Searching crystals of space group R-3m that contain carbon for a target density

We look among 10 crystals of space group R-3m that contain carbon for a density of 9.550 g/cm³, within 0.200 g/cm³. The density is computed for a single candidate at a time, using PW91 in SIESTA 5.4.2.

We already know the mean atomic mass of all candidates. Here it is.

| candidate | mean atomic mass (u) |
|---|---|
| NbAlC2 | 36.0 |
| HfTaC2 | 95.9 |
| TiAlC2 | 24.7 |
| VAlC2 | 25.5 |
| ZrTaC2 | 74.0 |
| ZrAlC2 | 35.6 |
| HfAlC2 | 57.4 |
| ZrHfC2 | 73.4 |
| HfTiC2 | 62.6 |
| Zr2CN | 52.1 |

Earlier results for crystals of space group R-3m that contain carbon show a pattern. Those with a higher mean atomic mass mostly have a higher density. This guides the choice of the next candidate. The first candidate is TiAlC2. Its density comes out at 4.059 g/cm³. Too low. ZrHfC2 has a higher mean atomic mass, namely 73.4 u, so it comes next. It gives 9.485 g/cm³. The result is within the tolerance of the target value. This crystal is the answer.